Which of 16 crystals of space group Pmm2 has a mean nearest-neighbour distance of 2.6516 Å, within 0.0300 Å? To find out, I calculated the mean nearest-neighbour distance of the candidates one at a time with PBEsol in the unnamed plane-wave code.

Each candidate's mean atomic mass, known in advance, is given below:

```
candidate,mean atomic mass (u)
AlCuRh2,74.1
Ni3Ag3Sn2,92.1
Sr2NbInS6,57.5
MnCoNiPd,69.7
NbPb2SbO6,72.5
Cu3Au,96.9
In2CuAg,100.3
PtRhMo2,122.5
Ca2LaTaO6,49.6
AlGa3SbAsP2,61.8
Ga3In3Sb2As2P2,84.1
K2NbBiO6,47.6
BeCdSeS,58.1
Ba2MgInGe2,93.2
TiGa2InSb4,98.6
BaTi2PbO6,53.6
```

Among crystals of space group Pmm2, a higher mean atomic mass has mostly gone together with a larger mean nearest-neighbour distance in earlier results, and this guided the search.

I began with MnCoNiPd, whose mean nearest-neighbour distance came out as 2.4599 Å. To bring the value up, the next crystal needed a higher mean atomic mass. I took Ga3In3Sb2As2P2, with 84.1 u, and the result was 2.5171 Å. On a straight line through the two latest results, the target corresponds to a mean atomic mass of about 118.0 u. Among the remaining crystals, PtRhMo2 is closest at 122.5 u. It gave 2.7126 Å. This value is too high. A lower mean atomic mass was called for, so I chose In2CuAg, at 100.3 u, which gave 2.8007 Å. This went against the rule of thumb: with In2CuAg, the value moved further from the target. Evidently the mean atomic mass is not the only factor, and I continued. As the value was too high, I moved to Ni3Ag3Sn2, whose mean atomic mass of 92.1 u is lower. It gave 2.6608 Å. The search can stop here, as this crystal matches the target value, 2.6516 Å.